Which of 14 tin-doped crystals has a substitution energy of 6.896 eV, within 0.300 eV? The substitution energy is calculated for one candidate at a time with r2SCAN in VASP.

Earlier calculations provide the distance to the site's neighbours for every candidate, as shown below.

```json
[
  {"candidate": "AlGa2SbAs2", "crystal structure": "P3m1", "defect": "Sn-doped, cell of 24 atoms", "mean distance to neighbours (Å)": 2.7307},
  {"candidate": "BaCd2P2", "crystal structure": "P-3m1", "defect": "Sn-doped, cell of 30 atoms", "mean distance to neighbours (Å)": 2.8335},
  {"candidate": "Na2CdPb", "crystal structure": "F-43m", "defect": "Sn-doped, cell of 32 atoms", "mean distance to neighbours (Å)": 3.2770},
  {"candidate": "AlIn3As2P2", "crystal structure": "Cmm2", "defect": "Sn-doped, cell of 32 atoms", "mean distance to neighbours (Å)": 2.7038},
  {"candidate": "Al3GaSb3As", "crystal structure": "R3m", "defect": "Sn-doped, cell of 32 atoms", "mean distance to neighbours (Å)": 2.8193},
  {"candidate": "Si7Ge", "crystal structure": "P3m1", "defect": "Sn-doped, cell of 32 atoms", "mean distance to neighbours (Å)": 2.5080},
  {"candidate": "Ga7Sb6As", "crystal structure": "R3m", "defect": "Sn-doped, cell of 42 atoms", "mean distance to neighbours (Å)": 2.6120},
  {"candidate": "ZrHfCN", "crystal structure": "R3m", "defect": "Sn-doped, cell of 28 atoms", "mean distance to neighbours (Å)": 2.3276},
  {"candidate": "In3SbAs2", "crystal structure": "I-4m2", "defect": "Sn-doped, cell of 30 atoms", "mean distance to neighbours (Å)": 2.7579},
  {"candidate": "Nb3Al", "crystal structure": "Pm-3n", "defect": "Sn-doped, cell of 32 atoms", "mean distance to neighbours (Å)": 2.9643},
  {"candidate": "Zr2Hf2CN3", "crystal structure": "R-3m", "defect": "Sn-doped, cell of 32 atoms", "mean distance to neighbours (Å)": 2.4109},
  {"candidate": "HfTiN2", "crystal structure": "Pmmn", "defect": "Sn-doped, cell of 32 atoms", "mean distance to neighbours (Å)": 2.1949},
  {"candidate": "TiSb2", "crystal structure": "I4/mcm", "defect": "Sn-doped, cell of 24 atoms", "mean distance to neighbours (Å)": 2.9487},
  {"candidate": "Nb2WSi3C6", "crystal structure": "P3m1", "defect": "Sn-doped, cell of 48 atoms", "mean distance to neighbours (Å)": 2.3464}
]
```

Among tin-doped crystals, a larger distance to the site's neighbours has mostly gone with a lower substitution energy in earlier results. The choice of candidates follows this rule.

1. For Sn-doped Al3GaSb3As, the first candidate, the substitution energy comes out as 1.181 eV.
2. To raise the result, Sn-doped HfTiN2, with a smaller distance to the site's neighbours of 2.1949 Å, is calculated next: 6.748 eV.

It is thus the crystal sought, found after two runs.